Calculations at the r2SCAN+rVV10 level in VASP were used to locate the biaxial strain in the (0001) plane at which MoSnS4 (P-6m2) attains a band gap of 0.33 eV, to within 0.02 eV. Runs can be carried out only at -2.4, -1.2, 0 and +2.4 %, with no intermediate settings.

Starting at -2.4 %, we obtain 0.37 eV.

With the first run placed at one end of the range of settings and its result too high, all remaining candidates lie on a single side. Among them, -1.2 % comes next, and it gives 0.32 eV. With this result inside the tolerance, the search stops, having taken two runs in total.